**Adjusting share of Ge replaced by Si to reach a chosen lattice parameter c in VMoGe4 (Cmme)**

The question addressed is which share of Ge replaced by Si gives VMoGe4 (Cmme) a lattice parameter c of 9.0668 Å to within 0.0200 Å. The answer comes from a series of PBEsol calculations in the unnamed code. The available settings are 0, 25, 50, 87.5 and 100 %, and runs at any other setting are not possible.

The search begins at 100 %, where the calculation gives 8.9064 Å. With the starting setting at the edge of what is available and its result below the target, the search can only proceed in one direction. It moves to 87.5 %, where the calculation returns 8.9555 Å. Following a straight line through the previous two runs, the target should lie near 59 %. The nearest setting that can be used is 50 %, and it yields 9.0730 Å. The value is close enough to the target, and the workflow ends the search at this point.